This search finds the biaxial strain in its plane for which InClO (single layer) reaches a band gap of 2.412 eV, with a tolerance of 0.010 eV. Runs use PBE in FLEUR. Calculations can be set up at -1.2, 0, +1.2 and +2.4 % and at no other settings.

At -1.2 %, the result is 2.617 eV.

The first run already used a setting at the end of the range, and its value came out too high. That leaves only the settings on one side of it, so the next run uses 0 %. It gives 2.560 eV.

A linear estimate from the last two runs puts the target at about +3.1 %. The run at +2.4 %, the closest setting, gives 2.413 eV.

This is close enough to 2.412 eV. The search is complete.